# Share of Si replaced by C required for a target Debye temperature in Si (diamond)

The aim was a Debye temperature of 616 K for Si (diamond), with a tolerance of 30 K, reached by varying the share of Si replaced by C. All runs were done in VASP at the PBE level. Runs were available for 0, 12.5, 62.5, 87.5 and 100 %, and only for these.

Starting at 100 %, the calculation returned 2208 K. With the first run at the end of the range and its value too high, only one direction was left to search. The run at 62.5 % followed and returned 1268 K.

From the last two runs, a linear estimate placed the target near 36 %. Since 12.5 % was the closest available setting, it was used, giving 692 K. The last step went the right way but not far enough, so 0 %, further on, was run next. It gave 626 K. With this the target of 616 K was met within the tolerance, and the search stopped.